The aim is to find which of 16 point defects in crystals that contain cadmium has a change in volume per atom of 2.5 %, to within 0.2 %. The change in volume per atom is calculated for one candidate at a time with PBEsol in GPAW.

The distance to the site's neighbours of each candidate, known from earlier calculations, is listed below.

```
candidate,crystal structure,defect,mean distance to neighbours (Å)
ZnCd2SeS2,Imm2,"Br-doped, cell of 30 atoms",2.7772
ZnCd5SeS5,P2,"Sb-doped, cell of 24 atoms",2.7163
Zn3Cd3SeS5,Cm,"Li-doped, cell of 24 atoms",2.4503
Zn3CdTe2S2,Cmm2,"16.7% Ga, −2% biaxial strain in the (010) plane",2.5394
Zn3CdSeS3,Pm,"Bi-doped, +1% biaxial strain in the (001) plane, cell of 32 atoms",2.6478
CdHgTeSe,P3m1,25% Cl,2.8983
Cd3Hg2Te3Se2,R3m,"Bi-doped, cell of 30 atoms",2.8043
MnCdS2,R3m,25% In,2.5711
ZnCdO2,P3m1,"Cl-doped, cell of 36 atoms",2.5328
CdHgTeS,R3m,"P-doped, cell of 28 atoms",2.4763
Cd3GeS4,R3m,"Ga-doped, cell of 32 atoms",2.4540
Cd2HgSe2S,Imm2,"Sb-doped, cell of 30 atoms",2.7275
Cd4SeS3,P-43m,"Li-doped, cell of 32 atoms",2.4440
Zn2CdSeS2,P3m1,"Li-doped, cell of 24 atoms",2.4160
CdCu2SnSe4,I-42m,"V-doped, cell of 32 atoms",2.3670
Cd2AsCl,R3m,"25% S, +2.4% biaxial strain in the (0001) plane",2.6124
```

In earlier results for point defects in crystals that contain cadmium, those with a larger distance to the site's neighbours have mostly had a larger change in volume per atom. This trend, which holds for point defects in crystals that contain cadmium, is used to guide the choice.

Starting with Zn3CdTe2S2 with 16.7% Ga, the result is 1.3 %.

This is too low, so a crystal with a larger distance to the site's neighbours is tried next: Bi-doped Zn3CdSeS3, whose distance to the site's neighbours is 2.6478 Å. It gives 1.5 %.

Since this lies below the target, the next candidate is Sb-doped Cd2HgSe2S, with a larger distance to the site's neighbours of 2.7275 Å. It gives 1.2 %.

The result for Sb-doped Cd2HgSe2S moved away from the target, against the rule of thumb, so the distance to the site's neighbours is not all that counts. As the result is too low, the search moves to a larger distance to the site's neighbours, choosing Bi-doped Cd3Hg2Te3Se2 (2.8043 Å). This gives 0.3 %.

For Bi-doped Cd3Hg2Te3Se2 the result moves away from the target, which shows that the distance to the site's neighbours does not decide everything. As the result is too low, the search moves to a larger distance to the site's neighbours, choosing CdHgTeSe with 25% Cl (2.8983 Å). This gives 2.6 %.

The target is met by CdHgTeSe with 25% Cl, at 2.6 %, after five runs.